# Share of Zn replaced by Mg as a control on the lattice parameter a of ZnO (zinc blende)

To determine the share of Zn replaced by Mg that gives ZnO (zinc blende) a lattice parameter a of 4.5869 Å (within 0.0030 Å), I performed calculations with PBEsol in SIESTA. The available data are limited to the settings 0, 25, 50, 75 and 100 %.

A first calculation at 50 % yields 4.5770 Å.

The result falls short of the target. To learn which way to proceed, I ran a second calculation at 25 %, with the result 4.5613 Å.

Drawing a straight line through the two most recent points, I expect the target at about 66 %. The nearest setting I can use is 75 %, giving 4.5935 Å.

I have to conclude that none of the available settings is within the tolerance. The results for the neighbours 50 % and 75 % bracket the target of 4.5869 Å. Of these, 75 % comes closest, giving 4.5935 Å. A straight line through the two results would meet the target at roughly 65 %.